Calculations with PET-MAD-S 1.6 in UPET 0.3.1 are used to find the strain along [001] under uniaxial stress that brings the density of ZrTiSiGe (Pmmm) to 5.76 g/cm³ within 0.01 g/cm³. Calculations are available only at the following settings: 0, +1, +2 and +3 %.

A first calculation at 0 % yields 5.85 g/cm³.

The value so far is too high. Since stretching a crystal usually lowers its density, the next run uses +2 %, which gives 5.79 g/cm³.

A straight line through the last two runs reaches the target at about +3.0 %. The nearest available setting is +3 %, which gives 5.76 g/cm³.

The result is close enough to the target, and the search stops after three runs.